We look for the biaxial strain in the (0001) plane that brings the minimum optical phonon frequency of MgZnPI (P3m1) to 54 cm⁻¹, to within 1 cm⁻¹, with PET-OMat-S calculations run in UPET 0.3.1. Only -0.8, 0, +0.8 and +1.6 % are available as settings for the runs.

Starting point: +0.8 %, giving 47 cm⁻¹. The value is too low, and with only one run the direction is open, so a second run is made at 0 %. Result: 51 cm⁻¹.

A straight line through the last two results points to roughly −0.60 %. We take −0.8 %, the nearest setting available, and get 54 cm⁻¹. That meets the target 54 cm⁻¹ within the tolerance. Search complete after three runs.

Below are the runs described above, in order of execution.

| strain (%) | min. optical phonon at Γ (cm⁻¹) |
|---|---|
| 0.8 | 47 |
| 0 | 51 |
| −0.8 | 54 |